A target longitudinal speed of sound among crystals that contain antimony

Out of 11 crystals that contain antimony, one with a longitudinal speed of sound of 4.48 km/s is sought, within 0.05 km/s. Each candidate is calculated in turn with PBE+D3 in SIESTA 5.4.2. Earlier calculations give the volume per atom for each candidate, as listed below.

| candidate | volume per atom (Å³) |
|---|---|
| AlIn2Sb3 (I-4m2) | 33.834 |
| AlGaSbAs (P3m1) | 26.585 |
| AlGaSbP (P3m1) | 25.035 |
| Ga3SbP2 (I-4m2) | 23.549 |
| InSb (zinc blende) | 36.011 |
| Al3GaSb4 (P-43m) | 29.835 |
| GaAlSb2 (P-4m2) | 29.804 |
| Ga3SbAs2 (I-4m2) | 25.642 |
| GaSb (zinc blende) | 29.844 |
| AlSb (zinc blende) | 29.869 |
| AlGa3Sb4 (P-43m) | 29.778 |

In crystals that contain antimony, as earlier results show, the longitudinal speed of sound mostly falls as the volume per atom rises: a larger volume per atom goes with a lower longitudinal speed of sound. This guides the search. The first candidate is Ga3SbP2. Its longitudinal speed of sound comes out as 5.03 km/s. Since the value is too high, Ga3SbAs2 is chosen next for its larger volume per atom, 25.642 Å³. It gives 4.51 km/s. That matches the target of 4.48 km/s, so this is the crystal sought. The search stops here.